## Screening crystals that contain tantalum by volume per atom

Which of these 13 crystals that contain tantalum reaches a volume per atom of 20.50 Å³, to within 0.40 Å³? To find out, we run MACE-MPA-0 calculations in MACE 0.3.16, one crystal after another. Each candidate's mean atomic mass is available from the outset and is listed below.

```
candidate            mean atomic mass (u)
TaFe2 (cubic Laves)                    98
ZrTaN2 (P-6)                           75
TaInO4 (P-4m2)                         60
Ta2AlC (P6_3/mmc)                     100
TaWSb2 (P-6m2)                        152
Ta2Mn2O7 (Fd-3m)                       53
ZrTaSi (Ima2)                         100
Ta3Sb2 (R-3m)                         157
Ta3AlC4 (Cmmm)                         77
TiTa2Si6 (C222)                        64
TiTaCoRu (P4mm)                        97
Ta2Nb2VC5 (R3m)                        66
HfTaPb2O6 (Fm-3m)                      87
```

Previous results for crystals that contain tantalum show volume per atom mostly increasing with mean atomic mass, so the candidates are chosen with that in mind. We start with Ta2Mn2O7, which gives 12.68 Å³. The result is below the target. Next is TaWSb2, whose mean atomic mass is higher at 152 u, and it comes out at 20.32 Å³. The result lies within the tolerance, which makes this crystal the answer.